# Candidate search for a specified Young's modulus among crystals that contain nickel

This search looked for a crystal among 15 crystals that contain nickel whose Young's modulus was 223 GPa to within 8 GPa. Each candidate was calculated separately with PET-OMat-S in UPET.

Values of volume per atom for each candidate, taken from earlier calculations, were as follows.

```
candidate,volume per atom (Å³)
MnFe3CoNi3 (P-4m2),11.188
TiNi6SiGe5 (P-6m2),13.098
Fe2Co2NiPt3 (I4mm),13.036
MnFe2Ni9 (P4/mmm),11.105
AlNiCu (half-Heusler),14.337
Fe2Ni9Pt (Cmmm),11.393
Hf2VNiSi4 (Pm),15.659
FeNiPd2 (P2/m),12.990
BaZn2Ni (R3m),23.148
Ni3Sn2Bi2 (Cm),19.747
Al5CoNi (R3m),14.092
Ni2PdPtSi3Ge (Pm),14.017
Co4Ni3Cu (P-4m2),10.923
NiCuSnBi (Pmm2),19.480
FeCoNi (C2/m),11.096
```

In earlier results for crystals that contain nickel, a lower Young's modulus was mostly found where the volume per atom was larger. This trend guided the search.

Ni3Sn2Bi2 was calculated first and gave 87 GPa. Since the last result fell short of the target, FeNiPd2 was tried next, as its volume per atom of 12.990 Å³ was smaller. It gave 218 GPa. This crystal met the tolerance, and the search ended with it. In total, two runs were made.